The search covers 11 crystals of three elements and looks for a maximum zone-centre phonon frequency without LO shift of 315.8 cm⁻¹, allowing 10.0 cm⁻¹. Candidates are calculated singly with PBE+D3(BJ), using the unnamed plane-wave code.

For each candidate, the mean nearest-neighbour distance is known from previous calculations. The values are as follows.

```json
[
  {"candidate": "BaSnF4 (P4/nmm)", "mean nearest-neighbour distance (Å)": 2.343},
  {"candidate": "Hf4SeS7 (P3m1)", "mean nearest-neighbour distance (Å)": 2.548},
  {"candidate": "Mo2Se3S (P-3m1)", "mean nearest-neighbour distance (Å)": 2.486},
  {"candidate": "Sc2I3Br3 (R3)", "mean nearest-neighbour distance (Å)": 2.738},
  {"candidate": "TaSnSe4 (P2/m)", "mean nearest-neighbour distance (Å)": 2.619},
  {"candidate": "W4TeSe7 (P3m1)", "mean nearest-neighbour distance (Å)": 2.551},
  {"candidate": "ReSeS (P-6m2)", "mean nearest-neighbour distance (Å)": 2.466},
  {"candidate": "Ti2SnS6 (P-3m1)", "mean nearest-neighbour distance (Å)": 2.469},
  {"candidate": "Sb4S3O3 (C2)", "mean nearest-neighbour distance (Å)": 2.177},
  {"candidate": "ZnSnO2 (P4/nmm)", "mean nearest-neighbour distance (Å)": 2.074},
  {"candidate": "Ge2SeS3 (P3m1)", "mean nearest-neighbour distance (Å)": 2.447}
]
```

Among crystals of three elements, earlier results show that those with a larger mean nearest-neighbour distance mostly have a lower maximum zone-centre phonon frequency without LO shift. This guides the choice of the next candidate.

The first candidate is Ge2SeS3, whose maximum zone-centre phonon frequency without LO shift comes out as 388.1 cm⁻¹. With the last result too high, W4TeSe7 is chosen next for its larger mean nearest-neighbour distance of 2.551 Å. Its calculation gives 303.1 cm⁻¹. Drawing a straight line through the two most recent results places the target near a mean nearest-neighbour distance of 2.535 Å. The nearest remaining crystal is Hf4SeS7, at 2.548 Å, which yields 327.8 cm⁻¹. No crystal found in the search reaches 315.8 cm⁻¹, and the workflow therefore closes after three runs. Following the rule used to choose candidates, and in light of the values already computed, the mean nearest-neighbour distance of the wanted crystal is expected to lie between 2.548 Å and 2.551 Å. None of the untried candidates does, so the search ends with Hf4SeS7's 327.8 cm⁻¹ as the closest result.